### Search among single layers for a specified electron affinity

Using PySCF 2.15.1 with PBE+D3(BJ), 11 single layers are screened one at a time for an electron affinity of 5.62 eV, within 0.08 eV. Prior to the calculations, each structure was relaxed with PBEsol.

Below are the candidates with their band gap, obtained in earlier calculations.

| candidate | band gap (eV) |
|---|---|
| CdCl2 | 4.1 |
| BiSbTeSe2 | 0.9 |
| SbAsTeSe2 | 0.5 |
| GeSnSe4 | 0.3 |
| CdBr2 | 3.5 |
| CdI2 | 2.6 |
| AlBP2 | 1.7 |
| AlBSb2 | 0.7 |
| GeSnSe3S | 0.3 |
| GeSnS4 | 1.0 |
| AlBAs2 | 1.4 |

Guided by earlier results for single layers, where a larger band gap mostly came with a smaller electron affinity, the search picks candidates accordingly. AlBAs2 was calculated first and gives 3.60 eV. The value is below target. A smaller band gap should help, so GeSnSe4 (band gap 0.3 eV) was run next and gives 5.57 eV. That matches the target of 5.62 eV, and the search ends after two runs.